For InP (wurtzite) I look for the biaxial strain in the (0001) plane that brings the strain normal to the plane to -1.1 % within 0.1 %. The runs are PBEsol calculations done in GPAW. I can only run calculations at the following settings: -2, -1, +1 and +2 %.

The run at -2 % comes first and gives 1.2 %. I next try +1 %, because the current value is too high and a crystal that is stretched in a plane usually gets thinner across it. The run gives -0.6 %.

A straight line through the last two runs reaches the target at about +1.8 %. The nearest setting available is +2 %, which gives -1.1 %. The result falls inside the tolerance, and I stop the search at this point.